Goal: a mean nearest-neighbour distance of 2.0272 Å ± 0.0002 Å for La2WO6 (R-3), by varying the biaxial strain in the (0001) plane. Calculations: PBE, Quantum ESPRESSO. Runs are possible only at -1.5, 0, +1.5 and +3 %.

First, at +1.5 %, the result is 2.0359 Å.

So far the value is too high, and stretching a crystal usually moves its atoms apart. This points to −1.5 %, giving 2.0267 Å.

The target lies between the results at −1.5 % and +1.5 %, so 0 % comes next and gives 2.0276 Å.

No setting meets the tolerance. −1.5 % and 0 % are neighbours whose results bracket 2.0272 Å, and the closer one is 0 % (2.0276 Å). Linear interpolation puts the target near −0.7 %.